We look for the biaxial strain in the (100) plane at which the volume per atom of Si3Ge (P-4m2) reaches 21.174 Å³, within 0.060 Å³, using r2SCAN in VASP 6.6.1. Only the settings 0, +1.2, +2.4 and +3.6 % are available for runs.

Starting at 0 %, the calculation yields 20.742 Å³. It is known that stretching a crystal usually gives it more volume. As the current value is too low, the search moves to +2.4 % and obtains 21.541 Å³. Drawing a straight line through the last two points puts the target near +1.3 %. We run the closest available setting, +1.2 %, and get 21.134 Å³. That is close enough to the target of 21.174 Å³, and the search stops here.